The task is to find, among 13 point defects in crystals that contain sulfur, a crystal whose change in volume per atom is -2.07 % within 0.20 %. The calculations use r2SCAN+D3(BJ) in the unnamed code. They are done one candidate at a time.

For each candidate, earlier calculations provide the distance to the site's neighbours. These values are collected below.

```json
[
  {"candidate": "CdS", "crystal structure": "wurtzite", "defect": "Ca-doped, cell of 36 atoms", "mean distance to neighbours (Å)": 2.6710},
  {"candidate": "MoTeS", "crystal structure": "R3m", "defect": "8.33% As", "mean distance to neighbours (Å)": 2.5360},
  {"candidate": "ZrHf2S6", "crystal structure": "P-3m1", "defect": "As-doped, cell of 36 atoms", "mean distance to neighbours (Å)": 2.6954},
  {"candidate": "TiS2", "crystal structure": "Fd-3m", "defect": "12.5% Se", "mean distance to neighbours (Å)": 2.5521},
  {"candidate": "NbMoS4", "crystal structure": "Cm", "defect": "Bi-doped, cell of 36 atoms", "mean distance to neighbours (Å)": 2.9896},
  {"candidate": "WMoS4", "crystal structure": "P-3m1", "defect": "P-doped, cell of 48 atoms", "mean distance to neighbours (Å)": 2.4069},
  {"candidate": "VPt3S8", "crystal structure": "P-3m1", "defect": "Bi-doped, cell of 36 atoms", "mean distance to neighbours (Å)": 2.6429},
  {"candidate": "NbMo3S8", "crystal structure": "Pmm2", "defect": "12.5% P", "mean distance to neighbours (Å)": 2.4045},
  {"candidate": "ZrHf3Se3S5", "crystal structure": "Cm", "defect": "Sc-doped, cell of 24 atoms", "mean distance to neighbours (Å)": 2.6074},
  {"candidate": "TaWSe2S2", "crystal structure": "P3m1", "defect": "12.5% As", "mean distance to neighbours (Å)": 2.6012},
  {"candidate": "SnS2", "crystal structure": "P6_3mc", "defect": "Sc-doped, cell of 24 atoms", "mean distance to neighbours (Å)": 2.5743},
  {"candidate": "ZnS", "crystal structure": "R3m", "defect": "5% C", "mean distance to neighbours (Å)": 2.0186},
  {"candidate": "Hf2TeSe2S", "crystal structure": "P3m1", "defect": "25% I", "mean distance to neighbours (Å)": 2.9254}
]
```

We know something from earlier results. In point defects in crystals that contain sulfur, the change in volume per atom is mostly larger when the distance to the site's neighbours is larger. The search uses this.

We start with MoTeS with 8.33% As. The result is -0.49 %. The result is too high. NbMo3S8 with 12.5% P has a smaller distance to the site's neighbours, namely 2.4045 Å. It comes out at -1.01 %. Above the target, so we move to a smaller distance to the site's neighbours. ZnS with 5% C (2.0186 Å) yields -2.17 %. This is the crystal we were looking for. Its result matches the target, -2.07 %.